The task: find the thickness of a film with (100) faces at which FeCoB2 (Pmn2_1) has a maximum atomic spin moment of 1.856 μB, within 0.010 μB. We use PBEsol in the unnamed plane-wave code for each run. Pick from 4.5, 6, 7.5 and 9 Å. Those are the only settings we can run.

Our first setting is 7.5 Å. It gives 1.821 μB. That is too low. One run does not tell us which way to go, so we try a second setting, 6 Å. It gives 1.699 μB.

The last change went the wrong way. So we switch sides and run at 9 Å. The result is 1.860 μB. Good, that is within the tolerance. No more runs are needed.